### Search over strain along [0001] under uniaxial stress for a prescribed uniaxial stress of InSb (wurtzite)

At which strain along [0001] under uniaxial stress does InSb (wurtzite) attain a uniaxial stress of 0.817 GPa, within a tolerance of 0.200 GPa? Calculations with PET-MAD-S 1.6 in UPET are used to answer this. The set of admissible settings is restricted to -2.4, -1.2, +1.2 and +2.4 %.

The search begins at +2.4 %, where the result is 1.676 GPa. At this stage the result is too high. It is known that more stretching needs more tensile stress. The search therefore moves to +1.2 %, where the calculated value is 0.833 GPa. The deviation from 0.817 GPa is within the tolerance. The search is therefore complete after two runs.